Picking a crystal by minimum direct gap among crystals that contain zirconium

I wanted one of 11 crystals that contain zirconium with a minimum direct gap of 0.961 eV, within 0.100 eV. The candidates were calculated one by one with WC in Elk 10.4.9. Structural relaxation was done separately, with r2SCAN, before any of these values were calculated. The table lists the mean atomic mass of each candidate, which was known beforehand:

| candidate | mean atomic mass (u) |
|---|---|
| PbZrO3 (cubic perovskite) | 69.28 |
| ZrTiCo2Bi2 (P-4m2) | 112.49 |
| ZrAl2Ru (F-43m) | 61.56 |
| Zr2N2O (I4/mmm) | 45.29 |
| ZrTiCo2P2 (P-4m2) | 53.15 |
| ZrPdSn (half-Heusler) | 105.45 |
| ZrTiCo2Sb2 (P-4m2) | 83.41 |
| ZrO2 (fluorite) | 41.07 |
| ZrO2 (P4_2/nmc) | 41.07 |
| ZrTiCo2As2 (P-4m2) | 67.80 |
| PbZrO3 (P4mm) | 69.28 |

What helps here is that, in earlier results for crystals that contain zirconium, a higher mean atomic mass has mostly come with a smaller minimum direct gap. So the mean atomic mass can guide which one to check.

ZrO2 (fluorite) comes first, at 3.709 eV.

Since the result is above the target, I picked a crystal with a higher mean atomic mass, ZrPdSn with 105.45 u, and got 1.015 eV.

This crystal fits 0.961 eV, which means the search is over after two runs.